Screening crystals of space group Cm that contain nitrogen for a chosen longitudinal speed of sound

Goal: among 15 crystals of space group Cm that contain nitrogen, find one whose longitudinal speed of sound is 5.038 km/s within 0.100 km/s. Calculations use PET-MAD-S 1.6 in UPET 0.3.1, one crystal at a time. The table lists the volume per atom of each candidate from earlier calculations.

| candidate | volume per atom (Å³) |
|---|---|
| Al2In4As3N3 | 19.291 |
| Al2GaSb2N | 21.104 |
| Al2GaAsN2 | 13.829 |
| AlInSbN | 20.099 |
| Hf2Ti2CN3 | 10.819 |
| AlGa5As3P2N | 19.590 |
| Al2GaPN2 | 13.359 |
| ScGa2N3 | 12.362 |
| YAl3In4N8 | 13.695 |
| Al2GaSbN2 | 14.670 |
| Al5Ga3As4N4 | 16.646 |
| YSc3Al2N6 | 11.378 |
| VWN | 11.218 |
| NaLiSi4N6 | 10.167 |
| Al2GaIn2N5 | 12.467 |

Among crystals of space group Cm that contain nitrogen, volume per atom and longitudinal speed of sound mostly move in opposite directions: a larger volume per atom tends to mean a lower longitudinal speed of sound. This guides our choice.

We calculate AlInSbN first and get 3.900 km/s. Since the result is too low, the next candidate has a smaller volume per atom: Al2In4As3N3, at 19.291 Å³, giving 5.046 km/s. This is the crystal we wanted. We stop here.